The aim is the pressure at which TaNbTe5 (Pm) has a volume per atom of 29.40 Å³, within 0.30 Å³. Runs with PBE in VASP are used to find it. Runs are available only at 0, 2, 4, 6 and 8 GPa.

A first calculation at 0 GPa yields 36.16 Å³. It is known that pressure lowers the volume per atom. The value so far being too high, 4 GPa was chosen next and gave 33.13 Å³. A linear estimate points to roughly 8.9 GPa, so the next run is at the nearest setting, 8 GPa. It gives 29.55 Å³. This is within the tolerance. The search ends after three runs.